Among 10 crystals of space group R3m, a crystal with an effective electron mass of 0.316 mₑ ± 0.020 mₑ is sought. Candidates are calculated one by one with PBE in VASP 6.6.1.

Table: band gap of the candidates, from earlier calculations.

| candidate | band gap (eV) |
|---|---|
| MgZnSe2 | 1.54 |
| Zn4Te2SeS | 0.38 |
| Y2Sc2GaN5 | 0.44 |
| HfSi2GeO8 | 3.83 |
| ScAl2InN4 | 1.55 |
| Zn2Pb3SeS4 | 1.04 |
| ScZnAlO4 | 3.14 |
| Cd7Se2S5 | 0.57 |
| AlAuAsBr | 0.87 |
| GaAlN2 | 2.52 |

Trend for crystals of space group R3m from earlier results: larger band gap, mostly larger effective electron mass. The search follows this trend. Run 1: Cd7Se2S5, effective electron mass 0.092 mₑ. Too low. Moving to a larger band gap, MgZnSe2 (1.54 eV) is calculated next and gives 0.129 mₑ. This is too low, so a crystal with a larger band gap is next: GaAlN2, with a band gap of 2.52 eV. It gives 0.216 mₑ. By a linear estimate, the target corresponds to a band gap of roughly 3.65 eV. Of those left, HfSi2GeO8, at 3.83 eV, is the closest and yields 0.624 mₑ. From the last two results, a linear estimate places the target at a band gap of about 2.84 eV. The candidate nearest to this is ScZnAlO4, with a band gap of 3.14 eV. It gives 0.400 mₑ. The closest result was that of ScZnAlO4, 0.400 mₑ. By the computed values and the search rule, the wanted band gap lies between 2.52 eV and 3.14 eV. The list of untried candidates contains none in this range, and the search ends here without a match.